The question is at which pressure the Debye temperature of LiCoO2 (R-3m) reaches 786.8 K. A tolerance of 4.0 K is allowed. Calculations with PBEsol in Quantum ESPRESSO answer it. We can run the calculation at 0, 5, 10 and 15 GPa, and at no other setting.

A run at 0 GPa comes first. It returns 699.8 K. An extreme setting was tried first. The value there is too low. Only one direction is left open. Setting 10 GPa is run next. It yields 762.5 K. The linear estimate from the last two runs is about 13.9 GPa. We run the nearest setting, 15 GPa. The result is 788.5 K. That lies within the tolerance. The search took three runs.